To find the pressure that gives GaSe (R3m) a density of 5.50 g/cm³ within 0.03 g/cm³, I ran rev-vdW-DF2 calculations in VASP 6.6.1. The setup allows runs at 0, 1.5, 3 and 4.5 GPa and at no other settings.

Run one, at 0 GPa: 4.96 g/cm³. The value so far is too low. Since pressure raises the density, the next run was 1.5 GPa, which gave 5.19 g/cm³. A linear estimate through the last two runs gives about 3.5 GPa. 3 GPa is the nearest setting there, with 5.37 g/cm³. Drawing a straight line through the last two results puts the target near 4.1 GPa. I ran the nearest setting, 4.5 GPa, and got 5.52 g/cm³. That is within the tolerance of the target, so the search ends here.